The question here concerns CdHgS2 (P3m1): what biaxial strain in the (10-10) plane brings its mean nearest-neighbour distance to 2.5480 Å, give or take 0.0007 Å? Calculations with PBEsol, carried out in VASP 6.6.1, provide the answer. In answering it, we can draw only on calculations at 0, +0.8, +1.6 and +2.4 %, the settings at which runs are possible.

At 0 %, the initial run gives a value of 2.5344 Å. The result up to this point is too low. It is known that stretching a crystal usually moves its atoms apart, so the setting has to be shifted accordingly, and with +0.8 % the calculation gives 2.5394 Å. The linear estimate based on the two most recent runs is about +2.18 %. Since +2.4 % is the nearest setting available, we calculate there and find 2.5485 Å. The result is close enough to the target value of 2.5480 Å to fall within the tolerance, and the search is complete after three runs.